This search covers 8 crystals of space group P1. The goal is a band gap of 1.117 eV within 0.050 eV, and we calculate candidates one at a time using rSCAN in GPAW. The geometries come from an earlier relaxation with r2SCAN. The following table gives the known mean atomic mass of each candidate.

| candidate | mean atomic mass (u) |
|---|---|
| SiGeSnO6 | 35 |
| RbK3Sn2I12 | 109 |
| Ga2In4As3P3 | 76 |
| Na3AgGe2S6 | 43 |
| Rb3KSn2I12 | 114 |
| AlCuS2 | 39 |
| ZnCu2GeTe2Se2 | 85 |
| NaAg3Ge2S6 | 57 |

For crystals of space group P1, earlier calculations suggest that the mean atomic mass and the band gap tend to move in opposite directions: a higher mean atomic mass mostly means a smaller band gap. That guides which candidate to try.

The search begins with SiGeSnO6. Its band gap is 3.677 eV.

Being too high, this points towards a higher mean atomic mass. The candidate RbK3Sn2I12, with a mean atomic mass of 109 u, gives 1.099 eV.

That fits the target of 1.117 eV, so this crystal is the answer.